We search 15 crystals that contain iodine for one with a formation energy of -0.4300 eV/atom, within 0.0700 eV/atom. Each candidate is calculated separately with LDA in Quantum ESPRESSO 7.5.

For each candidate, the volume per atom is known from earlier calculations:

```
candidate	structure	volume per atom (Å³)
Co2IBr3	P-6m2	23.2
RbKIBr	R3m	38.0
Cu2IBr3	P-6m2	25.2
SiPb4IBr3	P-43m	37.9
Zn4SiIBr3	P-43m	27.0
Ca4SiIBr3	P-43m	34.9
Al2GePbI2	P3m1	26.7
Cs2LiSbI6	P4/mmm	39.9
Li4HI3	Pm-3m	22.1
CuSbI4	P2/m	32.2
Cd2IBr3	P-6m2	34.1
LiICl2	R-3m	28.7
NaICl2	R-3m	27.2
Cu2IN	I-4m2	18.6
Ca2IBr3	P-6m2	38.6
```

Earlier results for crystals that contain iodine show that a larger volume per atom mostly goes with a lower formation energy. This guides the choice.

First candidate: Co2IBr3, with -0.2194 eV/atom.

The value is above the target. We move to a larger volume per atom and try Cu2IBr3 (25.2 Å³), which gives -0.3987 eV/atom.

The result meets the target of -0.4300 eV/atom, so this is our crystal.